The question is at which biaxial strain in its plane the film height of HfSiTe (single layer) comes to 7.030 Å to within 0.005 Å. It is answered by calculations with BLYP in VASP 6.6.1. The available settings are limited to 0, +0.5, +1 and +2 %, and each run uses one of these.

An initial run at 0 % returns 7.082 Å. The first run used an end setting of the range and its result was too high, so only settings on one side remain. The next is +0.5 %, which gives 7.054 Å.

Drawing a straight line through the two latest results puts the target near +0.93 %, so the next run is at +1 %. It gives 7.027 Å. This is within the tolerance, and the search ends.